A target Young's modulus among crystals of space group P2_1 that contain germanium

The question here is which of 9 crystals of space group P2_1 that contain germanium has a Young's modulus of 274.17 GPa, within 3.00 GPa. The Young's modulus is calculated for one candidate at a time with PET-OMAD-S in UPET 0.3.1.

Each candidate's formation energy has been calculated before, and the table below summarizes these results.

| candidate | formation energy (eV/atom) |
|---|---|
| WMoGe2 | −0.093 |
| Mg2SiGeN4 | −1.004 |
| Re2SiGe | −0.139 |
| Cd2SiGeN4 | −0.394 |
| RuMoGe2 | −0.249 |
| IrMoGe2 | −0.225 |
| Ru2SiGe | −0.508 |
| TiPtSiGe | −0.592 |
| ScVSiGe | −0.590 |

The choice is guided by earlier results for crystals of space group P2_1 that contain germanium, where the Young's modulus is mostly higher when the formation energy is higher.

1. Beginning with Ru2SiGe, the workflow obtains a Young's modulus of 220.16 GPa.
2. The result falls short of the target, so the search moves to Re2SiGe, whose formation energy of −0.139 eV/atom is higher. It gives 258.07 GPa.
3. With the last result too low, WMoGe2 is chosen next for its higher formation energy of −0.093 eV/atom. Its calculation gives 274.96 GPa.

Since the result lies within the tolerance around the target of 274.17 GPa, this crystal is the one sought, and the search is complete.